To find a change in volume per atom of 0.93 % within 0.10 % among 9 point defects in crystals that contain chlorine, candidates are calculated one at a time with SevenNet-0+D3(BJ) in SevenNet. The table lists the distance to the site's neighbours of each candidate from previous calculations.

```
candidate,crystal structure,defect,mean distance to neighbours (Å)
MgZnCl4,P-4m2,"Li-doped, cell of 24 atoms",2.3428
Bi2BrClO2,Imma,"Pb-doped, cell of 24 atoms",2.5052
TiAsCl,P3m1,"11.1% S, −1% biaxial strain in the (0001) plane",2.4175
ScCl3,R-3,12.5% Zr,2.4943
CsCl,rock salt,"Te-doped, cell of 32 atoms",3.5802
MgCl2,R-3m,"12.5% Se, +2% biaxial strain in the (0001) plane",2.6978
Cs3P2Cl9,P-3m1,"Zn-doped, cell of 28 atoms",2.1917
Na4BrCl3,Immm,"8.33% Se, −0.75% biaxial strain in the (100) plane",2.8711
LaClO,P4/nmm,"Te-doped, cell of 24 atoms",3.5332
```

For point defects in crystals that contain chlorine, earlier results indicate that the change in volume per atom is mostly larger where the distance to the site's neighbours is larger. This guides the choice.

The first candidate, Te-doped LaClO, gives 2.08 %.

Too high. The next candidate has a smaller distance to the site's neighbours: MgCl2 with 12.5% Se, at 2.6978 Å, gives −0.68 %.

A larger distance to the site's neighbours should raise the result, so Na4BrCl3 with 8.33% Se (2.8711 Å) is calculated next, giving 0.90 %.

This result is within tolerance of the target, so this is the crystal sought.